Calculations with PET-OMAD-S in UPET are used to find which of 14 crystals of space group P3m1 has an elastic constant C44 of 103 GPa, within 4 GPa. They are made for one candidate at a time. The table below lists the volume per atom of each candidate, as known from earlier calculations.

| candidate | volume per atom (Å³) |
|---|---|
| AlGa3P2N2 | 15.5 |
| ZnCd3Hg2Se5S | 26.8 |
| Ga3AlN4 | 11.2 |
| AlGa2BAs4 | 20.4 |
| Si4PbC5 | 11.7 |
| HfTi2TaN4 | 10.1 |
| ScAl2Ga3N6 | 11.5 |
| Hf2NbC2N | 11.6 |
| MgBeCdS3 | 20.3 |
| Ga2InBi3 | 33.7 |
| TiMoCN | 10.0 |
| TiTa2MoC2 | 13.0 |
| GaIn2As3 | 26.4 |
| HfTa2SiC4 | 13.5 |

Within crystals of space group P3m1, earlier results show a larger volume per atom mostly paired with a lower elastic constant C44, and this is what guides the choice here.

Starting with HfTi2TaN4, we find an elastic constant C44 of 118 GPa. The result lies above the target. We therefore turn to a crystal with a larger volume per atom, namely Si4PbC5 (11.7 Å³), and obtain 100 GPa. This crystal satisfies the search, which ends here after two runs.